This search covers 10 crystals that contain lutetium. It looks for a minimum direct gap of 4.26 eV, within 0.10 eV. Each run is a PBEsol calculation in FLEUR MaX-R8.1 for a single candidate. The calculations used structures relaxed earlier with r2SCAN. Known mean atomic masses of the candidates:

| candidate | mean atomic mass (u) |
|---|---|
| Cs2LiLuCl6 (Fm-3m) | 66.04 |
| Lu3NbO7 (Cmcm) | 66.35 |
| LuYAl2O6 (R3) | 41.38 |
| LuTaO4 (P-4m2) | 69.99 |
| LuInO3 (R-3) | 67.56 |
| Lu2ScAlO6 (C2/m) | 51.79 |
| Lu2ScInN4 (I-4m2) | 70.72 |
| LuNiSb (half-Heusler) | 118.47 |
| LaLuO3 (P3m1) | 72.38 |
| CsLuS2 (R-3m) | 93.00 |

Earlier results cover crystals that contain lutetium. Within this group, the minimum direct gap is mostly smaller when the mean atomic mass is higher. This trend guides the next choice.

The first candidate is Lu2ScInN4. Its minimum direct gap comes out as 0.59 eV. Since the value is too low, LuYAl2O6 follows. Its mean atomic mass of 41.38 u is lower. The calculation gives 4.18 eV. This crystal matches the target of 4.26 eV. The search is complete after two runs.